Finding the biaxial strain in its plane that gives Bi4Te3S3 (single layer) its wanted mean nearest-neighbour distance

At which biaxial strain in its plane does the mean nearest-neighbour distance of Bi4Te3S3 (single layer) reach 2.8936 Å, within 0.0009 Å? Calculations with MACE-MPA-0 in MACE 0.3.16 answer this. The available runs use 0, +0.8, +1.6 and +2.4 %, and nothing lies in between.

Starting at 0 %, we find 2.8875 Å. At this point the value is too low. The next run uses +1.6 %, because stretching a crystal usually moves its atoms apart, and it gives 2.8998 Å.

A linear estimate from the last two runs puts the target near +0.79 %. We run the nearest available setting, +0.8 %, and obtain 2.8935 Å. That is close enough to the target of 2.8936 Å, and the search ends here.

The table below lists every run described above, in the order in which we make them.

```
strain (%),mean nearest-neighbour distance (Å)
0,2.8875
1.6,2.8998
0.8,2.8935
```